The question is at which biaxial strain in the (001) plane the density of HfSiC2 (P-4m2) reaches 7.241 g/cm³, within 0.020 g/cm³. Calculations with PBEsol in SIESTA 5.4.2 answer it. The calculations cover only the settings -2, -1, 0, +1 and +2 %.

A first run is made at 0 %. The result is 7.309 g/cm³.

The result so far is too high. Since stretching a crystal usually lowers its density, the next setting is +2 %. It gives 7.164 g/cm³.

A straight line through the last two points crosses the target at about +0.9 %. The run at +1 %, the nearest setting, gives 7.231 g/cm³.

The result is close enough to the target. The search took three runs.